For K2FeCuF6 (P4/mmm), the biaxial strain in the (100) plane is varied until the volume per atom is 14.356 Å³ within 0.030 Å³. All runs use PBE in Quantum ESPRESSO. No settings other than -3.6, -2.4, -1.2 and 0 % are available for runs.

First run at −3.6 %: 13.971 Å³. So far the result is too low, and because stretching a crystal usually gives it more volume, the search moves to −2.4 %: 14.157 Å³.

Taking the last two runs as a straight line, the target falls at about −1.1 %. The closest setting available, −1.2 %, yields 14.374 Å³. That is close enough to the target, so the search stops here.